# Density of Li2TaNbO6 (R3) as a function of biaxial strain in the (11-20) plane

A target density of 5.94 g/cm³, with a tolerance of 0.01 g/cm³, is set for Li2TaNbO6 (R3). The required biaxial strain in the (11-20) plane is located by calculations with PBEsol in VASP. Calculations can be carried out at 0, +0.75, +1.5 and +2.25 % and at no other settings.

The first run, at 0 %, gives 6.06 g/cm³. The value obtained so far is too high. Since stretching a crystal usually lowers its density, +0.75 % was run next, and 6.00 g/cm³ was obtained.

The last two runs, joined by a straight line, point to about +1.50 %. The nearest setting that can be used is +1.5 %, where 5.94 g/cm³ is found. The result is close enough to 5.94 g/cm³, so the search is ended. In total, three runs were made.